This section describes a search over 14 antimony-doped crystals. The target is a substitution energy of 4.9 eV, with a tolerance of 0.2 eV, and each substitution energy is computed with SevenNet-l3i5 in SevenNet 0.13.0, one candidate at a time. Earlier calculations provide the change in volume per atom of every candidate, as summarized in the following table.

```
candidate	crystal structure	defect	change in volume (%)
GeSn	zinc blende	Sb-doped, cell of 32 atoms	0.442
Ge3TeSeS	Cm	Sb-doped, cell of 24 atoms	1.003
Co	hcp	Sb-doped, cell of 36 atoms	2.193
SiGe2Pb	P-4m2	Sb-doped, cell of 32 atoms	2.220
SiO2	R32	Sb-doped, cell of 27 atoms	4.982
AlGaIn3P5	R3m	Sb-doped, cell of 40 atoms	1.419
ScTaN2	P6_3/mmc	Sb-doped, cell of 32 atoms	1.973
CoCu2SnS4	I-42m	Sb-doped, cell of 32 atoms	3.872
HfGeSn2N4	Cm	Sb-doped, cell of 32 atoms	2.777
Cu2O	Pn-3m	Sb-doped, cell of 24 atoms	-0.341
Si6Ge3Sn2C	P1	Sb-doped, cell of 48 atoms	0.853
Hg2SeS	P3m1	Sb-doped, cell of 32 atoms	1.208
Si3Ge3N8	P31c	Sb-doped, cell of 28 atoms	2.643
RuSi	CsCl type	Sb-doped, cell of 32 atoms	1.990
```

For antimony-doped crystals, earlier calculations show that the substitution energy is mostly higher where the change in volume per atom is larger. We made use of this trend when choosing candidates. The first candidate is Sb-doped Hg2SeS, and its substitution energy comes out as 0.6 eV. The last result falls short, so we go to Sb-doped CoCu2SnS4, where the change in volume per atom is larger (3.872 %). The calculation gives 1.1 eV. To bring the value up, we take Sb-doped SiO2, which has a larger change in volume per atom (4.982 %). This gives 5.8 eV. It is worth recording how this search ended. The runs completed so far, read alongside the search rule, indicate that the crystal we are looking for should have a change in volume per atom between 3.872 % and 4.982 %. None of the remaining candidates lies in that window, so the search closes without a result. Of the crystals computed, Sb-doped SiO2 came closest, with 5.8 eV.